Finding the strain along [0001] under uniaxial stress at which Ga2SbAs (R3m) reaches the wanted mean nearest-neighbour distance

The task is to find the strain along [0001] under uniaxial stress giving Ga2SbAs (R3m) a mean nearest-neighbour distance of 2.515 Å, to within 0.002 Å. Runs are done with PBEsol in the unnamed plane-wave code. The available settings are limited to 0, +1.5, +3 and +4.5 %.

At +1.5 %, the first run gives 2.526 Å. The value so far is too high. Since stretching a crystal usually moves its atoms apart, the next run used 0 %, which gave 2.514 Å. The result meets the target of 2.515 Å within tolerance, and the search is complete.